## Band gap among crystals that contain germanium

To find which of 8 crystals that contain germanium came to a band gap of 2.53 eV, within 0.10 eV, candidates were calculated singly in GPAW with PBE. Before these calculations, all structures had been relaxed with PBEsol. Below, the already known mean atomic mass is listed for every candidate.

```
candidate            mean atomic mass (u)
HfSiGeSnO8 (Imm2)                    43.8
Pt2SiGe (Pmn2_1)                    122.7
Mn2CoIrGe2 (P-6m2)                   84.4
SiGe3O8 (C2/m)                       31.2
Na2Ga2SiGe3O12 (P1)                  31.2
HfTiGe2 (Cmmm)                       92.9
TiPdGe (P-62m)                       75.6
Hf2SiGeO8 (Imm2)                     48.8
```

Earlier results for crystals that contain germanium showed that those with a higher mean atomic mass mostly had a smaller band gap, and this guided the choice of candidates.

For the first candidate, Pt2SiGe, the result was 0.00 eV. Since the value fell short of the target, the next candidate was Hf2SiGeO8, with a lower mean atomic mass of 48.8 u. Its result was 2.46 eV. The search ended here, since this was the crystal that had been sought.